## Biaxial strain in its plane and the ionisation energy of WTeSe (single layer)

Task: find the biaxial strain in its plane at which WTeSe (single layer) has an ionisation energy of 5.00 eV (tolerance 0.01 eV). Method: r2SCAN+rVV10, in VASP 6.6.1. Structures: relaxed with r2SCAN before these calculations. Given: calculations can be carried out at -2.4, -1.2, 0, +1.2 and +2.4 % and at no intermediate or further setting.

First result, at -2.4 %, is 4.93 eV. The starting setting was at one end of the range, and it fell short. Hence only settings on the opposite side are left, and -1.2 % is tried next, giving 4.98 eV. Continuing in the same direction, to 0 %: 5.03 eV. Between -1.2 % and 0 % there is no further setting, and the target of 5.00 eV lies between their results. Neither result is within the tolerance. The best available is -1.2 %, which gives 4.98 eV. Interpolating linearly gives an estimate of about -0.7 % for the target.

The runs, in order of execution:

```
strain (%),ionisation energy (eV)
-2.4,4.93
-1.2,4.98
0,5.03
```